This search looks for the pressure that gives TiIr3O8 (C2/m) a lattice parameter b of 6.1660 Å, to within 0.0020 Å. Each run is a PBEsol calculation in GPAW 26.7.0. The possible settings are 0, 2.5, 5 and 10 GPa. Values between them were not calculated.

The first run, at 0 GPa, gives 6.1844 Å. The result so far was too high. Since pressure usually shortens the lattice parameters, the next run used 5 GPa. It gave 6.1672 Å. This is close enough to the target. The search took two runs in all.